Adjusting biaxial strain in the (0001) plane to reach a chosen maximum zone-centre phonon frequency without LO shift in SiSn (P6_3mc)

This search looks for the biaxial strain in the (0001) plane at which SiSn (P6_3mc) reaches a maximum zone-centre phonon frequency without LO shift of 368.3 cm⁻¹, within 0.4 cm⁻¹. I ran the calculations with LDA in CP2K 2026.2. The available settings are limited to -1.5, -1, -0.5 and 0 %, and I have no runs at any other value.

The first run, at 0 %, gave 360.1 cm⁻¹. Because the first result was too low at the extreme setting, only one side of the range is left to search. I took -1 % next and obtained 365.1 cm⁻¹. The linear estimate from the two latest runs is -1.64 %. Taking the nearest setting, -1.5 %, I obtained 368.4 cm⁻¹. The result lies within the tolerance of the target, so no further runs are needed.